At which biaxial strain in the (001) plane does the minimum direct gap of Sc3In2N5 (I4/mmm) reach 0.303 eV, within 0.004 eV? Calculations with revTPSS in VASP 6.6.1 answer this. Calculations can be done at -3, -2, -1 and 0 % and at no other setting.

A first calculation at 0 % yields 0.385 eV. A value that is too high at the outermost setting leaves a single direction open. The search therefore continues with -1 % and obtains 0.362 eV. A straight line through the two latest results crosses the target near -3.6 %. The closest available setting is -3 %, and it yields 0.302 eV. This agrees with 0.303 eV to within the tolerance, and the search is complete.